We looked among 10 crystals that contain rubidium for one whose band gap came to 0.62 eV, within 0.10 eV, calculating one candidate after another with PBEsol+D3(BJ) in GPAW 26.7.0. Before these calculations, the crystal structures had been relaxed with r2SCAN. Each candidate's mean atomic mass was already available and is listed below.

```
candidate              mean atomic mass (u)
Rb4Au7Sn2 (R-3m)                      150.6
CsRb3Li2In2Cl12 (R3m)                  52.9
Rb2SnI6 (P2_1/c)                      116.8
RbBrO3 (R3m)                           42.7
RbCdCO3F (P-6m2)                       39.6
Rb2Au2I3Cl3 (P1)                      105.2
CsRbAl2As2O7 (Imm2)                    41.1
RbKSnI6 (Pc)                          111.6
Rb2SiF6 (Fm-3m)                        34.8
RbS3Br (R3m)                           52.3
```

For crystals that contain rubidium, earlier results suggested that a higher mean atomic mass usually meant a smaller band gap, so the search followed that lead.

RbKSnI6 was calculated first. Its band gap came to 0.80 eV. That was too high, so the next candidate had a higher mean atomic mass: Rb2SnI6, with 116.8 u. It gave 0.69 eV. Rb2SnI6 gave 0.69 eV, close enough to 0.62 eV. In all, two runs were needed.